# Searching among crystals that contain indium for a target band gap

The task is to find which of 14 crystals that contain indium has a band gap of 1.97 eV, within 0.08 eV. The band gap is calculated one candidate at a time with HSEsol in the unnamed code. The crystal structures themselves had been relaxed beforehand with a different method, r2SCAN.

The table below gives the mean atomic mass of each candidate, which was known in advance.

| candidate | structure | mean atomic mass (u) |
|---|---|---|
| Y2Sc2Ga2InN7 | Imm2 | 44.3 |
| YSc7In4N12 | I4mm | 43.0 |
| Y2ScInN4 | Cm | 49.2 |
| AlInCu2O4 | P-3m1 | 41.6 |
| AlIn2N3 | C2/m | 49.8 |
| GaIn2N3 | I-4m2 | 56.9 |
| Ti2In5 | P4/mbm | 95.7 |
| GaIn2As3 | I-4m2 | 87.4 |
| In5Sb2AsP2 | Cm | 95.4 |
| In2Sn | antifluorite | 116.1 |
| Na3InSe2 | Pmmm | 57.0 |
| GaIn2Bi3 | I-4m2 | 154.4 |
| GaInCu2O4 | P-3m1 | 47.0 |
| Al2In4PN5 | P3m1 | 51.2 |

For crystals that contain indium, earlier results suggest a trend: the mean atomic mass and the band gap tend to move in opposite directions, so those with a higher mean atomic mass mostly have a smaller band gap. This guides which one to pick.

For the first run I took In2Sn, and the result is 0.00 eV. That is too low, so the next candidate should have a lower mean atomic mass: AlInCu2O4, with a mean atomic mass of 41.6 u. It gives 2.07 eV. From a linear estimate based on the last two results, a mean atomic mass of about 45.2 u is needed. Among the remaining crystals Y2Sc2Ga2InN7, at 44.3 u, is nearest to that. It gives 2.10 eV. The rule of thumb did not hold for Y2Sc2Ga2InN7, whose value moved away from the target. The mean atomic mass is only part of the picture, and the search goes on. Since the result is above target, Y2ScInN4 is chosen for its higher mean atomic mass of 49.2 u. It gives 1.93 eV. This is close enough to the target of 1.97 eV, so the search ends here, after four runs.